# Tuning the density of ZrMo2O8 (P-3m1) by biaxial strain in the (0001) plane

The question is which biaxial strain in the (0001) plane brings the density of ZrMo2O8 (P-3m1) to 3.90 g/cm³, within 0.01 g/cm³. Each run uses PBE+D3(BJ) in VASP. The search is limited to runs at -1.5, -0.75, 0, +0.75 and +1.5 %.

Run one: -0.75 %, with 3.83 g/cm³.

The value falls short of the target, and the right direction is not yet clear. At 0 %, the result is 3.85 g/cm³.

On a straight line through the last two points, the target lies at about +1.87 %. A run at the nearest setting, +1.5 %, gives 3.96 g/cm³.

The last two runs, joined by a straight line, point to about +0.68 %. +0.75 % is the closest available and gives 3.90 g/cm³.

That meets the target of 3.90 g/cm³ within tolerance. The search stops here, after four runs.